We have 9 crystals of space group P3_121 and want the one with a band gap of 6.52 eV, allowing 0.20 eV. The band gap is calculated with r2SCAN in the unnamed plane-wave code for one candidate at a time. The following table shows the volume per atom for all candidates, known from earlier calculations.

\begin{tabular}{lr}
\hline
candidate & volume per atom (Å³) \\
\hline
HgTe & 32.8 \\
TiO2 & 18.0 \\
Br & 36.0 \\
Ti & 17.3 \\
GeO2 & 13.6 \\
S & 27.4 \\
SiO2 & 12.6 \\
Cl & 28.9 \\
Ru & 15.6 \\
\hline
\end{tabular}

We pick candidates with one trend in mind. In earlier results for crystals of space group P3_121, a larger volume per atom mostly came with a smaller band gap.

We start with Ti. Its band gap is 0.00 eV.

That is too low, so the next candidate should have a smaller volume per atom: SiO2, with 12.6 Å³. It gives 6.60 eV.

That meets the target of 6.52 eV within the tolerance, so this is the crystal we wanted.